The task is to pick from 12 crystals that contain arsenic one whose effective hole mass is 0.06 mₑ, to within 0.01 mₑ. I run PBE calculations in GPAW 26.7.0 for one candidate after another. I did not relax the structures again, as this had been done beforehand with PBEsol. Here is the minimum direct gap of each candidate as known from earlier calculations.

```
candidate	structure	minimum direct gap (eV)
AlGa2SbAs2	Pmn2_1	0.6
AlIn2AsP2	I-4m2	0.9
In3AsP2	I-4m2	0.3
Ga6SbAs2P3	Cm	0.4
Al5As4P	I-4	1.9
AlGa4InAs2P4	Cm	1.3
Al2GaAs3	Cc	1.5
AlGa2As2P	Pm	1.2
Ga5As2P3	Imm2	1.3
ZnSiAs2	I-42d	1.2
Ga4InAs5	I-4	0.3
AlGaAsP	Pm	1.4
```

In earlier results for crystals that contain arsenic, the effective hole mass is mostly larger when the minimum direct gap is larger. This tells me which candidate to try. I begin with Al5As4P and get an effective hole mass of 0.26 mₑ. To bring the value down I need a smaller minimum direct gap, so I calculate In3AsP2 (0.3 eV) and find 0.07 mₑ. The result is within the tolerance, so this is the crystal I wanted.